**Search over biaxial strain in the (0001) plane for the volume per atom of Hf3P2S3 (P-62m)**

The question is which biaxial strain in the (0001) plane brings the volume per atom of Hf3P2S3 (P-62m) to 19.529 Å³, within 0.020 Å³. It is answered with PBE in GPAW 26.7.0. The data set covers -0.5, 0, +0.5 and +1 % and no other settings.

The first run, at +1 %, gives 19.823 Å³.

The last value was too high. It is known that stretching a crystal usually gives it more volume. The next run therefore uses +0.5 %, and the result is 19.676 Å³.

A linear estimate places the target at about 0.00 %. So the next run is at 0 %, which gives 19.529 Å³.

That is within the tolerance. In total the search took three runs.

All runs from this search are listed below in the order they were made.

```json
[
  {"strain (%)": 1, "volume per atom (Å³)": 19.823},
  {"strain (%)": 0.5, "volume per atom (Å³)": 19.676},
  {"strain (%)": 0, "volume per atom (Å³)": 19.529}
]
```